Which of 14 crystals that contain phosphorus has a volume per atom of 24.4 Å³, within 0.5 Å³? The volume per atom is calculated for one candidate at a time. The calculations use MACE-MPA-0 in MACE 0.3.16. No calculation is needed for the mean atomic mass. It is known for every candidate, as listed.

\begin{tabular}{lrr}
\hline
candidate & structure & mean atomic mass (u) \\
\hline
Li16TaNbP8O & R3 & 24 \\
Ga4B2SbAsP4 & C222 & 52 \\
AlGa4P2N3 & R3m & 41 \\
Ga5In3SbAsP6 & Cm & 67 \\
In3As2P & Pmm2 & 88 \\
In4SbP3 & I-42m & 84 \\
Li4CdP2 & R-3m & 29 \\
ZnSnAsP & I2\_12\_12\_1 & 72 \\
WMoSbAsP2 & Pm & 90 \\
ScBP2 & P-3m1 & 29 \\
In3As2P & C222 & 88 \\
Al3Sb3AsP5 & Pmm2 & 56 \\
Al2GaAsP2 & Cm & 43 \\
AlIn3SbP3 & R3m & 73 \\
\hline
\end{tabular}

Earlier results cover crystals that contain phosphorus. In them, the volume per atom is mostly larger where the mean atomic mass is higher. This helps decide which candidate to try.

Start with Li16TaNbP8O. The calculation gives 16.0 Å³. That is too low. So the next crystal should have a higher mean atomic mass. The choice is Ga5In3SbAsP6, with a mean atomic mass of 67 u. It gives 24.4 Å³. This crystal meets the target of 24.4 Å³. The search is complete.